Let me now determine at which biaxial strain in the (001) plane the effective hole mass of ZrTiO4 (Cmmm) equals 1.985 mₑ to within 0.020 mₑ. I calculate it with PBEsol, running GPAW 26.7.0. Runs are possible at -1, -0.5, 0, +0.5 and +1 %, and at no other settings.

At +0.5 % I obtain 2.094 mₑ. That is too high, and a single run does not tell me which way to go, so I try -0.5 % next. This gives 1.924 mₑ. If the value changed linearly, the target would be reached at about -0.14 %. The closest available setting is 0 %. It gives 1.995 mₑ. That is within the tolerance, so I stop here.